### Pb5Te4Se (I4/mmm): density as a function of biaxial strain in the (010) plane

Calculations with PET-OMat-S, performed in UPET 0.3.1, were used to establish at which biaxial strain in the (010) plane the density of Pb5Te4Se (I4/mmm) came to 7.619 g/cm³ within a tolerance of 0.030 g/cm³. Only the settings 0, +1.5, +3 and +4.5 % were accessible to the calculations.

A first calculation was carried out at 0 % and gave 7.841 g/cm³. The current value was too high, and because stretching a crystal usually lowers its density, the search turned to the side this implied. At +1.5 % the result was 7.637 g/cm³. As this was within the tolerance, the search stopped at that point.